## Finding the thickness of a film with (110) faces that gives InN (zinc blende) a desired band gap

The question here is at which thickness of a film with (110) faces the band gap of InN (zinc blende) reaches 0.606 eV, within 0.040 eV. Calculations with PBE in CP2K 2026.2 are used to answer it. Calculations are available only at the following settings: 3.6, 7.1, 10.7 and 14.3 Å.

The search opens with a run at 14.3 Å, which gives 0.298 eV.

The opening run was placed at the edge of the range of settings. Its result fell short of the target, which leaves only the settings on one side to explore. Moving to 7.1 Å gives 0.619 eV.

That is close enough to the target of 0.606 eV, and the search stops.